### Which of the crystals that contain germanium has the wanted effective hole mass

The task is to find, among 13 crystals that contain germanium, one with an effective hole mass of 0.9 mₑ, within 0.1 mₑ. Candidates are calculated one by one with PBE in CP2K.

The table lists the minimum direct gap of each candidate from earlier calculations.

```
candidate,structure,minimum direct gap (eV)
Si11Ge5,Pm,0.59
MgGeP2,I-42d,1.47
ZrGe2O6,Immm,0.88
GeTe,rock salt,0.38
ZrSi2GeO8,R3m,3.78
Cd2GeSnO6,R3,0.50
Si6GeC7,R3m,3.26
TiGe2SnO6,Amm2,1.71
HfGeO3,Amm2,3.02
Ti3NiPt2Ge3,I-4m2,0.83
ZrHfGe2O8,Cm,3.59
Si4Ge5Sn,Cm,0.50
MgGe2O5,Cmcm,2.06
```

Among crystals that contain germanium, those with a larger minimum direct gap mostly have a larger effective hole mass. We use this trend to choose the next candidate.

We start with Si4Ge5Sn, which gives 0.1 mₑ.

The result is below the target, so we pick a crystal with a larger minimum direct gap. This is TiGe2SnO6, with 1.71 eV. It yields 0.9 mₑ.

This is within the tolerance. The search is complete.